Target: a band gap of 1.766 eV, within 0.070 eV. Candidates: 12 crystals that contain germanium. Method: PW91 in GPAW 26.7.0, one candidate per run. Structural relaxation was done separately, with PBE.

The mean atomic mass is known for every candidate. It is listed below.

| candidate | mean atomic mass (u) |
|---|---|
| SiGeN2O (Cm) | 28.9 |
| Ge3SnSe2S2 (Imm2) | 69.8 |
| NiWGe (I4mm) | 105.1 |
| Hf2NiPtGe2 (P-4m2) | 126.0 |
| VWGe (I4mm) | 102.5 |
| SiGe3Sn2 (Cmc2_1) | 80.6 |
| Ge3N4 (I-43d) | 39.1 |
| NiPdSiGe (Pmn2_1) | 66.5 |
| Si2GeSnO8 (Pmmm) | 31.3 |
| SiGe (wurtzite) | 50.4 |
| Mg2GeSnO4 (Pm) | 38.0 |
| GeSn2Te2Se (P2_1/m) | 107.4 |

Earlier results for crystals that contain germanium show that a higher mean atomic mass mostly goes with a smaller band gap. This guides the choice.

A first calculation, for SiGe3Sn2, gives 0.000 eV.

Since the value is too low, we try SiGeN2O. Its mean atomic mass of 28.9 u is lower. The result is 3.611 eV.

The last two results suggest, by a linear estimate, a mean atomic mass of about 55.3 u. SiGe is closest among those left, at 50.4 u. It yields 0.383 eV.

A linear estimate from the last two results points to a mean atomic mass near 41.2 u. The closest remaining candidate is Ge3N4 (39.1 u). Its result is 1.610 eV.

A straight line gives about 37.7 u for the mean atomic mass. Among the remaining crystals, Mg2GeSnO4 (38.0 u) is nearest. The result is 1.752 eV.

The tolerance is met. The search is complete after five runs.